# Finding the biaxial strain in the (010) plane that gives Si2N2O (Cmc2_1) the minimum direct gap we want

We run VASP with HSE06 on Si2N2O (Cmc2_1) and change the biaxial strain in the (010) plane until the minimum direct gap lands on 6.94 eV, within 0.03 eV. The structures we start from come out of an earlier relaxation with PBEsol, not with the method used here. We can only run calculations at -3, -2, -1 and 0 %, so those are the settings we have to work with.

Our first try is at -1 %, and it comes out at 6.76 eV.

That is too low, and one run doesn't tell us which way to go, so we try 0 % next, which gives 6.58 eV.

If we draw a straight line through the last two points, it reaches the target near -2.0 %. We run the closest available setting, -2 %, and get 6.94 eV.

This one lands close enough to 6.94 eV, inside the tolerance, and the search ends.

This table collects the runs described above, in the order we did them.

```
strain (%)  minimum direct gap (eV)
-1                             6.76
0                              6.58
-2                             6.94
```